The pressure is varied until the lattice parameter c of CsBiF4 (R-3m) equals 22.93 Å to within 0.04 Å. Each run is a calculation with r2SCAN in GPAW 26.7.0. The set of admissible settings is restricted to 0, 1.5, 3 and 6 GPa.

At 0 GPa, the starting point, the calculation returns 23.46 Å. With the value too high, the relation that pressure usually shortens the lattice parameters determines the side on which to continue. The run at 3 GPa returns 22.94 Å. The deviation from 22.93 Å is within the tolerance. The search is therefore complete after two runs.